**The volume per atom of Al2Ru (I4/mmm) versus the biaxial strain in the (001) plane, and where it meets the target**

Using PBEsol in Quantum ESPRESSO 7.5, I searched for the biaxial strain in the (001) plane at which Al2Ru (I4/mmm) has a volume per atom of 13.508 Å³, within 0.020 Å³. Keep in mind that calculations could only be done for -1, -0.5, 0, +0.5 and +1 %.

I began at 0 % and got 13.665 Å³.

Here the physics helps: stretching a crystal usually gives it more volume. With the current value too high, the search moves to −1 %, giving 13.505 Å³.

With that, the target is met within tolerance and no further runs are needed.

Exactly 13.508 Å³ would fall at about −0.981 %, interpolated between the runs.